Calculations with PET-MAD-S 1.6+D3(BJ) in UPET 0.3.1 were used to find which of 13 crystals that contain aluminium has an elastic constant C12 of 147.82 GPa, within 4.00 GPa. We calculated one candidate at a time. Earlier calculations provide the volume per atom for every candidate. These values are given in the following table.

<table>
<tr><th>candidate</th><th>structure</th><th>volume per atom (Å³)</th></tr>
<tr><td>AlGaInAs3</td><td>P3m1</td><td>24.3</td></tr>
<tr><td>AlGa2As3</td><td>I-4m2</td><td>22.5</td></tr>
<tr><td>AlPSe2S2</td><td>P-4</td><td>25.8</td></tr>
<tr><td>AlGa3In3As7</td><td>R3m</td><td>24.8</td></tr>
<tr><td>ZnAlBiS4</td><td>I-4</td><td>24.1</td></tr>
<tr><td>Al2Ga3InP6</td><td>R3</td><td>20.9</td></tr>
<tr><td>Al5AsN4</td><td>I-4</td><td>12.2</td></tr>
<tr><td>Al3GaIn2N6</td><td>P31m</td><td>12.1</td></tr>
<tr><td>Al3GaPN3</td><td>P6_3mc</td><td>12.6</td></tr>
<tr><td>Al2InSb3</td><td>I-4m2</td><td>30.7</td></tr>
<tr><td>Al3Ga5Te8</td><td>P3m1</td><td>30.5</td></tr>
<tr><td>Al3Ga3WO12</td><td>R3</td><td>9.4</td></tr>
<tr><td>Al2PN</td><td>P3m1</td><td>14.7</td></tr>
</table>

For crystals that contain aluminium, earlier results indicate that the elastic constant C12 is mostly lower where the volume per atom is larger. The choice of candidates follows this trend.

The first calculation, for Al2PN, gave 69.26 GPa. The last result fell short of the target. We therefore moved to a smaller volume per atom and calculated Al3Ga3WO12 (9.4 Å³), obtaining 145.57 GPa. It is therefore the crystal that was looked for. The search required two runs.